The Poisson's ratio of Pt (fcc) is to be brought to 0.3840, within 0.0004, by choice of the share of Pt replaced by Pd. Runs at several settings are calculated with EAM in LAMMPS 22 Jul 2025. Runs may be carried out at 0, 25, 50, 75 and 100 %, and at no other settings.

The first run is made at 25 %, and 0.3950 is obtained. The result is too high, and the direction cannot be told from a single run. At 75 %, 0.3842 is then found. Since the tolerance is satisfied, the search stops at this point, after two runs.